Matching a target maximum zone-centre phonon frequency without LO shift within a set of crystals that contain gallium

Which of 13 crystals that contain gallium has a maximum zone-centre phonon frequency without LO shift of 250 cm⁻¹ (tolerance 20 cm⁻¹)? Candidates are evaluated sequentially with PBEsol in VASP 6.6.1.

Previously calculated bulk moduli for all candidates are as follows.

```
candidate	bulk modulus (GPa)
GaIn3N4 (P-43m)	146
YAl2GaN4 (P-42m)	165
MgGa2GeN4 (Pmm2)	165
AlGaInP3 (Cm)	79
GaSb (R-3m)	50
Ga3InCd2O8 (R-3m)	160
GaAl3N4 (Pm)	199
Ga2PbH2 (P-3m1)	53
Al2Ga3InN6 (R3)	182
Ga4In3Sb7 (R3m)	47
Sc2Al2GaN5 (R-3m)	231
AlGa2In3P6 (Pm)	75
Ga5As3P2 (Cm)	75
```

For crystals that contain gallium, a higher maximum zone-centre phonon frequency without LO shift is mostly found together with a higher bulk modulus, according to earlier results. Candidates are chosen accordingly.

The search starts with AlGa2In3P6: 430 cm⁻¹. This is above the target, so the next candidate has a lower bulk modulus: Ga4In3Sb7, with a bulk modulus of 47 GPa. It gives 209 cm⁻¹. A straight line through the last two results places the target at a bulk modulus of about 52 GPa. The closest remaining candidate is Ga2PbH2 (53 GPa), which gives 1329 cm⁻¹. The next candidate, GaSb, has a lower bulk modulus of 50 GPa, chosen because the last result was too high. Its result is 241 cm⁻¹. As this result lies within tolerance of the target value, this crystal is the one sought.